This section shows how the biaxial strain in the (110) plane needed for a minimum direct gap of 4.114 eV in RbBr (rock salt) can be found by calculation. We accept a deviation of 0.008 eV and use PBE in VASP. The available settings are limited to -1.5, 0, +1.5 and +3 %, and the answer must be sought among these.

A first calculation is made at 0 %. The result is 4.188 eV. This is too high. Since a single run does not tell us in which direction to go, we make a second run at +3 %, which gives 4.046 eV.

A linear estimate from the last two runs places the target near +1.6 %. The closest setting we can use is +1.5 %, and there the result is 4.119 eV. With this result the target is met within the tolerance. In total the search required three runs.